## Matching a prescribed longitudinal speed of sound within a set of crystals that contain calcium

Among 13 crystals that contain calcium, we search for one with a longitudinal speed of sound of 4.94 km/s within 0.20 km/s. Candidates are computed one by one using PBEsol in GPAW 26.7.0. From earlier calculations, the mean nearest-neighbour distance of every candidate is already known and is given in the following table.

```
candidate	structure	mean nearest-neighbour distance (Å)
Ca4Te3Se	Pm-3m	3.1021
CaO	rock salt	2.3892
Ca2Mg3CdSb4	Cm	2.9099
Ca2SbCl	P3m1	2.8679
Ca2NbAlO6	Fm-3m	2.0510
SrCaH4	Pmc2_1	2.3331
CaCl2	fluorite	2.8677
CaAl2Se4	I-4	2.4729
Ca2BiSbO6	C2/m	2.0922
CaHg	CsCl type	3.2286
CaCd2P2	P-3m1	2.6679
CaPd2	cubic Laves	2.8483
CaHgF4	P4/mmm	2.3636
```

Earlier results for crystals that contain calcium indicate that those with a larger mean nearest-neighbour distance mostly have a lower longitudinal speed of sound, which is used to guide the search.

The calculation for Ca2SbCl comes first and returns 3.76 km/s.

A smaller mean nearest-neighbour distance is needed, and CaCd2P2 (2.6679 Å) is calculated next, returning 4.79 km/s.

After two runs, CaCd2P2 is found to give 4.79 km/s, which meets the target.